Share of Cl replaced by Br required for a given volume per atom of CsPbCl3 (cubic perovskite)

Problem: find the share of Cl replaced by Br at which the volume per atom of CsPbCl3 (cubic perovskite) reaches 41.1 Å³ within 0.3 Å³. The volume per atom is calculated with r2SCAN+D3(BJ) in VASP 6.6.1. Calculations are available only at the following settings: 0, 33.3, 66.7 and 100 %.

Run 1: at 33.3 %, result 37.7 Å³. Too low. With one point the direction is undetermined, so the next run is at 100 %: 41.3 Å³.

The result lies within the tolerance, so the search ends here. By interpolation, the setting for exactly 41.1 Å³ is about 96.3 %.